Setting the lattice parameter a of Ti2PdPtSi4 (Pm) by variation of pressure

Calculations (PBE, SIESTA) are used to find at which pressure the lattice parameter a of Ti2PdPtSi4 (Pm) equals 4.7786 Å, to within 0.0040 Å. No settings other than 0, 2.5, 5, 7.5 and 10 GPa can be run.

The first run is made at 0 GPa. Result: 4.7868 Å. The value so far is too high. Since pressure usually shortens the lattice parameters, the next setting was taken on the side this indicates: 2.5 GPa, which gave 4.7680 Å. The results for the neighbouring settings 0 GPa and 2.5 GPa enclose the target of 4.7786 Å, but neither lies within the tolerance, so no suitable setting was found. The nearer of the two is 0 GPa, which gave 4.7868 Å. Interpolating linearly, the target is reached at about 1.1 GPa.